Which of the 10 crystals of space group R3 has a transverse speed of sound within 0.06 km/s of 3.17 km/s? I calculated the candidates in turn with MACE-MPA-0, using MACE 0.3.16. The candidates and their known mean atomic masses are as follows.

<table>
<tr><th>candidate</th><th>mean atomic mass (u)</th></tr>
<tr><td>Hf3Si3N8</td><td>52.3</td></tr>
<tr><td>Ni3IrSi4</td><td>60.1</td></tr>
<tr><td>Al3GaSe6</td><td>62.4</td></tr>
<tr><td>ZnSnBi2O6</td><td>69.8</td></tr>
<tr><td>Na2Li2Ta3NbO12</td><td>44.4</td></tr>
<tr><td>VCr2AlSe6</td><td>65.6</td></tr>
<tr><td>LiAgBi2O6</td><td>62.9</td></tr>
<tr><td>TiRu2BiO6</td><td>55.5</td></tr>
<tr><td>Al3Ga4InO12</td><td>33.3</td></tr>
<tr><td>KNaTaNbO6</td><td>43.2</td></tr>
</table>

Earlier results for crystals of space group R3 show that those with a higher mean atomic mass mostly have a lower transverse speed of sound, and this is used to guide the choice of candidates.

Starting with Ni3IrSi4, the result is 2.71 km/s.

Since the result is below the target, I chose a crystal with a lower mean atomic mass, namely Hf3Si3N8 (52.3 u), which gave 3.17 km/s.

This crystal is accordingly the one that was being looked for, and no further candidates need to be examined.